Among 11 crystals of two elements, a crystal with a bulk modulus of 95 GPa within 6 GPa is sought. The bulk modulus is obtained for one candidate after another from PET-OMat-S+D3(BJ) calculations in UPET 0.3.1.

The candidates and their mean nearest-neighbour distance, as obtained in earlier calculations, are listed in the table below.

```
candidate	structure	mean nearest-neighbour distance (Å)
SnO2	Pbcn	2.0536
La2Se3	R-3m	2.9351
VBr2	CdI2 type	2.6209
GaF3	R-3c	1.9191
AlAs	zinc blende	2.4552
SnBr4	P-43m	2.4747
AlN	wurtzite	1.8881
VCl2	CdI2 type	2.4712
TiO2	Fd-3m	1.8168
BaCl2	CdI2 type	3.0861
FeSe2	Pnnm	2.3368
```

Earlier results for crystals of two elements show that those with a larger mean nearest-neighbour distance mostly have a lower bulk modulus. This guides the choice of the next candidate.

1. A first calculation, for SnBr4, gives 6 GPa.
2. Since the result falls short of the target, the next candidate should have a smaller mean nearest-neighbour distance. This is GaF3 (1.9191 Å), which gives 42 GPa.
3. With the result too low, a candidate with a smaller mean nearest-neighbour distance is selected, namely TiO2 at 1.8168 Å. It yields 92 GPa.

This is the crystal in question, and no further candidates are examined.